## Screening crystals that contain gallium for a target formation energy

One candidate at a time, the formation energy of 11 crystals that contain gallium is calculated with PBEsol in VASP until one lies within 0.060 eV/atom of −1.541 eV/atom. For each candidate, the volume per atom is already known from earlier calculations:

| candidate | volume per atom (Å³) |
|---|---|
| GaCuTeS (Amm2) | 22.50 |
| Ga3InCd2O8 (R-3m) | 12.06 |
| Ga6Sb2As3P (P1) | 24.01 |
| Li3AlGa2S5O (Cm) | 14.99 |
| Ga3InB2Sb6 (P3m1) | 25.66 |
| GaInSbN (Pmm2) | 20.76 |
| Ga3InSb4 (P3m1) | 30.05 |
| GaHgSe2Br (P2/m) | 27.11 |
| AlGa5P6 (R3) | 20.16 |
| GaIn6As6P (R3m) | 27.06 |
| MnGa2SnO6 (P-6m2) | 11.42 |

The choice draws on earlier results for crystals that contain gallium: those with a larger volume per atom mostly show a higher formation energy. First in line is GaHgSe2Br, whose formation energy is −0.265 eV/atom. With the result too high, Li3AlGa2S5O is chosen for its smaller volume per atom of 14.99 Å³. It yields −1.182 eV/atom. Since the result is above the target, the next candidate has a smaller volume per atom. The choice is MnGa2SnO6 (11.42 Å³), which gives −1.500 eV/atom. With this result, the crystal sought has been found.